## A crystal with a target band gap from a set of crystals of three elements

We screen 8 crystals of three elements for a band gap of 6.0 eV, within 0.2 eV, calculating one candidate after another with PBE+SOC in SIESTA. The crystal structures were relaxed beforehand with PBE.

For all candidates, the mean atomic mass is known beforehand:

| candidate | structure | mean atomic mass (u) |
|---|---|---|
| Al4Sb3As | P-43m | 69 |
| Al4AsP3 | Amm2 | 34 |
| Li3Ag3Sn2 | Pmm2 | 73 |
| Mg2Cd3S5 | R3m | 55 |
| Ti2SiGe | Pmmm | 49 |
| KAlF4 | I-4m2 | 24 |
| Si3GeC2 | P3m1 | 30 |
| KScF4 | I-4m2 | 27 |

For crystals of three elements, earlier results show that a higher mean atomic mass mostly goes with a smaller band gap, and the choice of candidates follows this.

First, Ti2SiGe is calculated: 0.0 eV. To raise the result, KAlF4 is chosen for its lower mean atomic mass of 24 u. It gives 6.4 eV. By a straight line through the two latest results, the target lies near a mean atomic mass of 26 u. KScF4, at 27 u, is nearest and gives 6.0 eV. This is within tolerance of the target, 6.0 eV, so this crystal is the one sought. The search took three runs.